**Mg3TeC (Pm-3m): the biaxial strain in the (001) plane required for a given mean nearest-neighbour distance**

The biaxial strain in the (001) plane at which the mean nearest-neighbour distance of Mg3TeC (Pm-3m) reaches 2.3892 Å, within 0.0030 Å, was determined by calculations with PBEsol+D3(BJ) in SIESTA. Only -1.6, -0.8, 0, +0.8 and +1.6 % are available as settings for these runs.

The first run, at 0 %, gave 2.3972 Å.

It is known that stretching a crystal usually moves its atoms apart. With the current value too high, the search was therefore moved to -0.8 %, where 2.3837 Å was found.

The target of 2.3892 Å could not be met within the tolerance. It falls between the results for -0.8 % and 0 %, two neighbouring settings, and of these -0.8 % is closer, with 2.3837 Å. Interpolating linearly between the two results places the target at about -0.47 %.